At which biaxial strain in the (0001) plane does the mean nearest-neighbour distance of Sr2HgB2O6 (R-3m) reach 1.7175 Å, within 0.0020 Å? This is determined by calculations with PBE in Quantum ESPRESSO 7.5. No settings other than -3, -2, -1 and 0 % can be run.

The first run is made at 0 %. Result: 1.7215 Å.
The value so far is too high. Since stretching a crystal usually moves its atoms apart, the next setting was taken on the side this indicates: −1 %, which gave 1.7138 Å.
No available setting reaches 1.7175 Å within the tolerance. The target falls between the results at −1 % and 0 %, two neighbouring settings. Of these, −1 % is closer, with 1.7138 Å. A linear estimate between the two results places the target at about −0.5 %.